### Crystals that contain lithium: crystal with a given formation energy

Of 12 crystals that contain lithium, one with a formation energy of -1.083 eV/atom, within 0.100 eV/atom, is sought. Each candidate is calculated in turn with LAK in VASP 6.6.1. The table lists the mean nearest-neighbour distance of each candidate as obtained in earlier calculations.

| candidate | structure | mean nearest-neighbour distance (Å) |
|---|---|---|
| LiAlO2 | I4_1/amd | 1.8997 |
| Li5TaO5 | C2/m | 1.9688 |
| Li5PS4Cl2 | Amm2 | 2.2220 |
| Li5Mg3 | Cmmm | 2.9433 |
| RbLiSO | P3m1 | 2.1170 |
| Li8AlGa3Rh4 | P-43m | 2.5869 |
| Li2VCuS4 | P-42m | 2.2660 |
| NaLiCl2 | R-3m | 2.6430 |
| KLiSO | P3m1 | 2.0802 |
| LiZn | CsCl type | 2.6664 |
| Li4SiO4 | Cmcm | 1.7761 |
| Li3In2 | R-3m | 2.8571 |

The choice is guided by earlier results for crystals that contain lithium, in which those with a larger mean nearest-neighbour distance mostly also have a higher formation energy.

Run 1, Li3In2: -0.340 eV/atom.

Above the target, so the choice moves to a smaller mean nearest-neighbour distance. Li8AlGa3Rh4 (2.5869 Å) gives -0.491 eV/atom.

Too high. Next candidate, smaller in mean nearest-neighbour distance: Li2VCuS4 (2.2660 Å), with -1.156 eV/atom.

This meets the target of -1.083 eV/atom, so the search ends with this crystal.